Sought is a crystal among 10 crystals that contain platinum whose mean nearest-neighbour distance lies within 0.0200 Å of 2.7931 Å. Calculations use PBEsol in SIESTA 5.4.2, one candidate after another. Already available for every candidate is its mean atomic mass:

```
candidate   structure  mean atomic mass (u)
ZrPt8          I4/mmm                183.54
Mn3Ni2Pt         Pmma                 79.55
CoNi2PtSi4         Pm                 60.47
NbPt        CsCl type                143.99
Mg3Pt3SnSb       Pmm2                112.33
Ba2NiPtSe6      P-3m1                100.23
Cd4CuPt        P4/mmm                118.04
Rb2PtTe2         Immm                124.24
VPt2Si3        Pmc2_1                 87.56
Au3Pt          I4/mmm                196.50
```

To choose the next candidate, use the trend seen earlier for crystals that contain platinum: those with a higher mean atomic mass mostly have a larger mean nearest-neighbour distance.

Candidate one, Mn3Ni2Pt, has a mean nearest-neighbour distance of 2.5064 Å.

To bring the value up, NbPt is taken next, since its mean atomic mass is higher (143.99 u). The result is 2.7837 Å.

Here the crystal meets the target of 2.7931 Å, and no further candidates need checking.